# Search over biaxial strain in the (001) plane for a target maximum zone-centre phonon frequency without LO shift of GeO2 (rutile)

Which biaxial strain in the (001) plane gives GeO2 (rutile) a maximum zone-centre phonon frequency without LO shift of 813.32 cm⁻¹, to within 4.00 cm⁻¹? This is determined by calculations with rev-vdW-DF2 in VASP. The available settings are -2, -1, 0, +1 and +2 %, and runs at any other setting are not possible.

A first calculation at -2 % yields 854.73 cm⁻¹. The value from the first run, taken at a range limit, exceeds the target. The search continues on the one open side with -1 %, which gives 833.98 cm⁻¹. From the last two runs, a linear estimate gives roughly 0.0 %. The closest setting that can be used is 0 %. It yields 813.99 cm⁻¹. This matches the target within tolerance. Three runs in total.